We want to find, among 14 crystals that contain aluminium, one with a volume per atom of 15.851 Å³, give or take 0.700 Å³. Candidates are calculated one after another with PBEsol in VASP 6.6.1.

The following table lists the candidates together with their mean atomic mass, known beforehand.

```
candidate      structure  mean atomic mass (u)
Al7Sb3P4             R3m                 48.43
Sc3Ta3Al2N2         Amm2                 75.97
Al2CdTe4           P-42m                 96.68
Y2Sc3AlN6           P3m1                 35.31
SmTi2AlN          P4/mmm                 57.42
Al2GaIn2N5           R3m                 42.34
SrLiAl3P4          P-43m                 33.27
Al2GaInSb2As2       Pmm2                 78.98
Zn2AlInO5       P6_3/mmc                 39.17
ScVAlC             P-6m2                 33.72
TiAl2PbO6          I-42m                 40.50
Al2SiO5             Pnnm                 20.26
Sc2AlGa2N5          R-3m                 32.64
YSc2AlN4            R-3m                 32.73
```

The choice is guided by earlier results for crystals that contain aluminium, in which candidates with a higher mean atomic mass mostly have a larger volume per atom.

We start with ScVAlC, which gives 13.901 Å³.

Since the value is too low, a crystal with a higher mean atomic mass comes next. That is Zn2AlInO5, at 39.17 u, and it yields 11.408 Å³.

Contrary to the rule of thumb, Zn2AlInO5 takes us further from the target. The mean atomic mass evidently does not decide everything, and we carry on. Since the value is too low, a crystal with a higher mean atomic mass comes next. That is SmTi2AlN, at 57.42 u, and it yields 16.410 Å³.

This is the crystal in question, found after three runs.